The task is to find the biaxial strain in the (001) plane at which SnPb3Te4 (P4/mmm) has a mean nearest-neighbour distance of 3.2172 Å, within 0.0007 Å. The calculations use AM05 in SIESTA. Results can be obtained at -2.4, -1.2, 0, +1.2 and +2.4 % only.

A first calculation at 0 % yields 3.2093 Å. So far the value is too low. It is known that stretching a crystal usually moves its atoms apart. This points to +1.2 % as the next setting. The result is 3.2150 Å. The result is still short of the target, though it moved the right way. The next run, at +2.4 %, gives 3.2168 Å. The result is close enough to the target. No further runs are needed.

Each run above appears in the table below. The rows follow the order of the runs.

```
strain (%)  mean nearest-neighbour distance (Å)
0                                        3.2093
1.2                                      3.2150
2.4                                      3.2168
```